## Screening films with (110) faces for a given ionisation energy

This section searches 13 films with (110) faces for an ionisation energy of 5.54 eV within 0.10 eV, calculating one candidate after another with PBEsol in GPAW. Known mean nearest-neighbour distance of the candidates (earlier calculations):

```
candidate	crystal structure	film	mean nearest-neighbour distance (Å)
InAs(110)	zinc blende	6.5 Å	2.627
YAsO4(110)	I4_1/amd	10.0 Å	1.804
AlN(110)	zinc blende	15.5 Å	1.872
SnS2(110)	I-42d	13.6 Å	2.370
Rb2Na3I5(110)	–	11 Å, Rb at the surface	3.201
CuI(110)	zinc blende	10.6 Å	2.541
Sn2SeS3(110)	Imm2	10.5 Å	2.547
Li2S(110)	antifluorite	6.1 Å	2.406
Na3Li3I2Cl4(110)	P2/m	6.9 Å	2.484
MgV2O6(110)	C2/m	6.5 Å	1.711
InSb(110)	zinc blende	11.6 Å	2.803
TiC(110)	zinc blende	11.6 Å	1.994
HgTe(110)	zinc blende	9.2 Å	2.764
```

Rule from earlier results, limited to films with (110) faces: a larger mean nearest-neighbour distance mostly goes with a lower ionisation energy. This rule guides the choice.

Run 1: InAs(110), 4.91 eV. Too low. Next: Li2S(110), with a smaller mean nearest-neighbour distance (2.406 Å). Result: 5.32 eV. A straight line through the last two results puts the target at a mean nearest-neighbour distance of about 2.287 Å. Of the crystals left, SnS2(110) comes nearest, with 2.370 Å, and gives 6.49 eV. The closest result, 5.32 eV, belongs to Li2S(110). According to the results and the rule that guided the search, the wanted crystal should have a mean nearest-neighbour distance of at least 2.370 Å and at most 2.406 Å. Since no untried candidate lies in this range, the search ends here, after three runs.